Calculations with r2SCAN in VASP were used to find the strain along [111] under uniaxial stress at which BaTiO3 (cubic perovskite) has a volume per atom of 13.110 Å³, within 0.020 Å³. Calculations are restricted to the settings -3, -1.5, 0, +1.5 and +3 %, and no others can be run.

At 0 %, the first run gave 12.878 Å³.

The run so far gave a value that is too low, and stretching a crystal usually gives it more volume. This points towards +3 %, which was run next and gave 13.114 Å³.

The tolerance is met by this value, so the search was concluded.

Exactly 13.110 Å³ would be obtained at about +2.95 %, as estimated by interpolation between the runs.